### Finding the biaxial strain in the (0001) plane that gives Al3In3As2N4 (P3m1) the wanted in-plane stress

At which biaxial strain in the (0001) plane does the in-plane stress of Al3In3As2N4 (P3m1) reach -1.50 GPa, within 0.30 GPa? We answer this with calculations using r2SCAN in VASP. The available settings are -1.5, -0.75, +0.75 and +1.5 %, and runs can only be done at these values.

At +1.5 %, the first calculation gives 2.94 GPa.

The current result is too high. We can use what we know, namely that more stretching needs more tensile stress, to pick -0.75 % as the next setting. It gives -1.68 GPa.

This result is within the tolerance, and we are done after two runs.